## Selecting from sheets that contain selenium by effective hole mass

Out of 10 sheets that contain selenium, one with an effective hole mass of 1.08 mₑ is sought, within 0.08 mₑ. Each candidate is calculated in turn with LDA in CP2K 2026.2. Before these calculations, the structures had been relaxed with PBE+D3(BJ).

The table below gives the band gap of every candidate, taken from earlier calculations.

| candidate | form | band gap (eV) |
|---|---|---|
| Zr2Se3S3 | single layer | 0.346 |
| As2Se3 | 3 layers | 0.944 |
| ZnCd3Se4 | 5 layers | 0.763 |
| In6TeSe4S | single layer | 1.393 |
| GaIn5Se5S | 2 layers | 0.978 |
| Ga2In4Se5S | 2 layers | 0.941 |
| GaSe | single layer | 1.869 |
| Sb2Se3 | 2 layers | 0.659 |
| Mo2SeS3 | 2 layers | 1.149 |
| MoSe2 | 2 layers | 1.079 |

For sheets that contain selenium, earlier results show that the effective hole mass is mostly larger where the band gap is larger. This helps in choosing which candidate to try.

The search starts with ZnCd3Se4, which gives 0.25 mₑ.

That is too low, so the next candidate has a larger band gap: MoSe2, with 1.079 eV. It gives 1.13 mₑ.

This crystal meets the target, which ends the search after two runs.